Among 13 crystals that contain barium, we seek one whose minimum direct gap is 2.07 eV, to within 0.20 eV. Runs in PySCF with PBE0 give the minimum direct gap candidate by candidate. The geometries are those relaxed beforehand with PBEsol. The mean atomic mass of every candidate is already known:

| candidate | structure | mean atomic mass (u) |
|---|---|---|
| BaTiSe3 | P3m1 | 84.4 |
| BaSe | rock salt | 108.2 |
| BaHF | half-Heusler | 52.4 |
| BaTiO3 | cubic perovskite | 46.6 |
| Ba2AgSb | Heusler | 126.1 |
| BaCu2S2 | I4/mmm | 65.7 |
| BaSnS2 | R-3m | 80.0 |
| BaTiSO2 | Pmm2 | 49.9 |
| BaTiO3 | R3m | 46.6 |
| BaZrO3 | cubic perovskite | 55.3 |
| BaSnO3 | cubic perovskite | 60.8 |
| BaTe2 | I4/mcm | 130.8 |
| BaLiBi | P-6m2 | 117.8 |

The choice follows a trend seen in earlier results for crystals that contain barium. Those with a higher mean atomic mass mostly have a smaller minimum direct gap.

We start with BaSnO3. Its minimum direct gap comes out as 3.18 eV.

That is too high, so the next candidate has a higher mean atomic mass: BaTiSe3, at 84.4 u. It gives 1.98 eV.

This crystal meets the target of 2.07 eV. The search ends after two runs.